The aim was to find the share of S replaced by Te at which the lattice parameter a of PtS (P4_2/mmc) reached 3.4416 Å within 0.0200 Å. This was determined from LDA calculations in Quantum ESPRESSO. The grid of settings comprised 0, 25, 75 and 100 % only.

At 75 %, the initial calculation yielded 3.7551 Å.

A second run was needed to determine the direction, because the value was too high. At 100 % it gave 3.8964 Å.

From the last two points, a linear estimate put the target at roughly 20 %. The closest setting, 25 %, was used next and gave 3.5471 Å.

A straight line through the last two runs reached the target at about 2 %. The nearest available setting was 0 %, which gave 3.4410 Å.

The value was within the tolerance, and the search was complete after four runs.